**Identifying, among crystals of three elements, a crystal with a specified effective hole mass**

The search covers 12 crystals of three elements, of which one with an effective hole mass of 1.4 mₑ, to within 0.1 mₑ, is required. Each candidate is calculated individually with PBEsol in ABINIT 10.8.3.

The minimum direct gap of each candidate is known from earlier calculations and is listed below.

```
candidate,structure,minimum direct gap (eV)
InAlN2,Pmc2_1,1.35
AlGaO3,R3,4.01
Sr2ZrO4,I4/mmm,3.25
VAlS4,I-4,1.03
B5SbAs4,R3m,1.67
AlGa2N3,Cc,2.41
LuAl3O6,R3,5.15
CaIn2Te4,I-4,1.31
TiSiO4,Cmmm,1.10
Sr2PbO4,I4/mmm,1.77
AlB3As4,P-43m,0.77
ZrSiC2,P6_3mc,0.84
```

Earlier results for crystals of three elements show that those with a larger minimum direct gap mostly have a larger effective hole mass, and this guides the choice of candidates.

1. B5SbAs4 is calculated first and gives 0.3 mₑ.
2. Since the value falls short of the target, the next candidate should have a larger minimum direct gap. The choice falls on AlGaO3 (4.01 eV), which gives 1.7 mₑ.
3. On a linear estimate, the target should be met at a minimum direct gap near 3.51 eV. Sr2ZrO4, with a minimum direct gap of 3.25 eV, is the nearest of the remaining crystals and gives 1.5 mₑ.

This crystal thus satisfies the criterion, and the search ends here.